The aim was to find which of 15 crystals of space group Cmcm had a band gap of 2.43 eV, within 0.30 eV. The band gap was calculated with HSE06@PBE in GPAW, one candidate at a time. The geometries used here came from an earlier relaxation with PBE. For all candidates, the mean atomic mass had been known in advance:

```
candidate   mean atomic mass (u)
Lu3NbO7                    66.35
Na2AuSb                    91.18
NaClO4                     20.41
Li2AgSb                    60.88
CsYCdTe2Se                111.40
MgGe2O5                    31.20
SrZnTeO                    74.15
RbNaSe                     62.48
MgSeO4                     27.88
Li4GeO4                    18.27
LiNbO3                     29.57
AlF3                       20.99
Na2AuP                     68.48
KTaO3                      53.61
SrLi2Nb2O7                 33.28
```

Earlier results for crystals of space group Cmcm had shown that those with a higher mean atomic mass mostly had a smaller band gap. This guided the choice of candidates. First, AlF3 was calculated, giving 9.82 eV. The result exceeded the target, and CsYCdTe2Se, whose mean atomic mass was 111.40 u, was chosen for its higher mean atomic mass. It gave 2.34 eV. With this result, the crystal that had been sought was found after two runs.